We looked among 11 bromine-doped crystals for one whose substitution energy came to 3.252 eV, within 0.200 eV, calculating one candidate after another with r2SCAN in the unnamed code. Earlier calculations had already given the change in volume per atom of each candidate, as listed below.

| candidate | crystal structure | defect | change in volume (%) |
|---|---|---|---|
| Ga2HgSe4 | I-4 | Br-doped, cell of 35 atoms | 2.59 |
| CaO | rock salt | Br-doped, cell of 32 atoms | 4.87 |
| CdCu2GeS4 | Pmn2_1 | Br-doped, cell of 32 atoms | 2.43 |
| Ag2HgSnSe2S2 | C2 | Br-doped, cell of 32 atoms | 2.03 |
| GaN | zinc blende | Br-doped, cell of 32 atoms | 6.53 |
| NaCrS2 | R-3m | Br-doped, cell of 28 atoms | 2.32 |
| CuCSN | R3m | Br-doped, cell of 32 atoms | 4.27 |
| In4SeS3 | Pm | Br-doped, cell of 32 atoms | −1.33 |
| Zn3CdTe2SeS | Cm | Br-doped, cell of 32 atoms | 3.12 |
| In2S3 | R-3c | Br-doped, cell of 30 atoms | 3.09 |
| BeO | P4_2/mnm | Br-doped, cell of 64 atoms | 4.78 |

This rule held for bromine-doped crystals in earlier results: those with a larger change in volume per atom mostly had a higher substitution energy. It shaped the order of the search.

The first candidate was Br-doped CaO, with a substitution energy of 6.116 eV. That was too high, so the next candidate had a smaller change in volume per atom: Br-doped Zn3CdTe2SeS, with 3.12 %. It gave 1.279 eV. Joining the last two results with a straight line suggested a change in volume per atom near 3.83 %. Br-doped CuCSN, at 4.27 %, was the nearest remaining choice and gave 3.364 eV. This crystal met the target, and the search ended there.